### Finding a target effective electron mass among crystals of space group P1

Here we have 12 crystals of space group P1. We want one whose effective electron mass is 0.45 mₑ, give or take 0.03 mₑ. The runs use PBEsol in VASP 6.6.1, one candidate at a time.

Below is the band gap of each candidate, as found in earlier calculations.

```
candidate	band gap (eV)
Si2SnS3O3	1.89
Zn2Ag4Si2S7O	1.58
Li3AgC2O6	2.50
ScTiInSiO7	3.44
Si2Bi3PO14	0.54
Zn4Cd6Te3SeS6	0.74
Zn4Cd6TeSe3S6	0.91
Al2Ga4As5P	1.03
AlGa2As2P	1.19
AlGaIn2Te6	0.59
Li2H6SeSO10	4.06
Ga4Te3Se2S	0.97
```

Among crystals of space group P1, a larger band gap mostly goes with a larger effective electron mass. Earlier results show this. It guides our choice.

1. We start with Zn2Ag4Si2S7O. The result is 0.21 mₑ.
2. Too low. We need a larger band gap, so we take Li3AgC2O6 (2.50 eV). It gives 1.17 mₑ.
3. The straight line through the last two results reaches the target at a band gap of about 1.81 eV, and Si2SnS3O3 (1.89 eV) is closest among those left. It gives 0.46 mₑ.

This crystal meets the target of 0.45 mₑ. The search ends after three runs.